Our goal is a band gap of 1.31 eV, within 0.10 eV, and the candidates are 8 crystals with the spinel structure. Each is calculated separately with WC using Quantum ESPRESSO. From earlier calculations, we know the mean nearest-neighbour distance of each candidate. The values are collected in the table below.

\begin{tabular}{lr}
\hline
candidate & mean nearest-neighbour distance (Å) \\
\hline
ZnAl2O4 & 1.92 \\
CdAl2O4 & 1.97 \\
Na2MoO4 & 1.96 \\
In2CdO4 & 2.19 \\
Mg2GeO4 & 1.87 \\
Mg2SnO4 & 2.01 \\
Na2WO4 & 1.97 \\
ZnIn2O4 & 2.07 \\
\hline
\end{tabular}

Earlier results for crystals with the spinel structure show that those with a larger mean nearest-neighbour distance mostly have a smaller band gap. This trend guides the choice of which candidate to try next. The search begins with Na2MoO4, which yields 4.43 eV. Because the last value is too high, the next candidate should have a larger mean nearest-neighbour distance. In2CdO4, at 2.19 Å, is chosen and yields 0.93 eV. Being below the target, the result points toward a smaller mean nearest-neighbour distance, so we calculate ZnIn2O4 (2.07 Å) and find 1.24 eV. This is within the tolerance around the target of 1.31 eV, so the crystal sought has been found.